This search looked for a crystal among 9 crystals that contain tantalum with a formation energy of -1.022 eV/atom, within 0.040 eV/atom. The formation energy was computed one candidate at a time, with PBE in CP2K.

The following table lists the candidates with their mean atomic mass, which did not need to be calculated.

| candidate | structure | mean atomic mass (u) |
|---|---|---|
| TiTaC | Cmmm | 80.3 |
| TaCrC2 | P4/mmm | 64.2 |
| TaP2 | C2/m | 81.0 |
| Hf3Ta2NbC6 | C2/m | 88.5 |
| TaNbN2 | Pmmn | 75.5 |
| TaWGe2 | P4/mmm | 127.5 |
| Ta3V3GaGe | R3 | 104.8 |
| ZrTaSi2 | Immm | 82.1 |
| Ta2Nb2CN3 | Cmm2 | 75.2 |

Since earlier results for crystals that contain tantalum mostly paired a higher mean atomic mass with a higher formation energy, this was used to decide which candidate to try.

For the first candidate, TaP2, the formation energy was -0.727 eV/atom.

Because the result was too high, the search turned to a lower mean atomic mass. Ta2Nb2CN3, with a mean atomic mass of 75.2 u, gave -1.035 eV/atom.

This crystal was therefore the one sought, found after two runs.